Locating the strain along [100] under uniaxial stress at which SiC (Cm) reaches the wanted mean nearest-neighbour distance

We look for the strain along [100] under uniaxial stress that gives SiC (Cm) a mean nearest-neighbour distance of 1.7585 Å, to within 0.0004 Å, using PBE in GPAW 26.7.0. The only settings we can calculate are -0.8, 0, +0.8 and +1.6 %.

We begin with 0 %, which yields 1.7527 Å. We know that stretching a crystal usually moves its atoms apart. With the value too low, the next setting is +1.6 %, and it returns 1.7586 Å. Done after two runs: +1.6 % yields 1.7586 Å, close enough to 1.7585 Å. For exactly 1.7585 Å, interpolation between runs suggests about +1.573 %.